Target density of YTaO4 (I-4m2): scan in biaxial strain in the (001) plane

At which biaxial strain in the (001) plane does YTaO4 (I-4m2) reach a density of 6.259 g/cm³, within 0.006 g/cm³? This is determined by calculations with PBEsol in GPAW. The permitted settings are 0, +0.8, +1.6 and +2.4 %. No other values can be requested.

Starting value: 6.349 g/cm³ at 0 %. Value so far: too high. Physically, stretching a crystal usually lowers its density. The search therefore moves to +1.6 %, with the result 6.263 g/cm³. With 6.263 g/cm³ at +1.6 %, the target of 6.259 g/cm³ is met after two runs.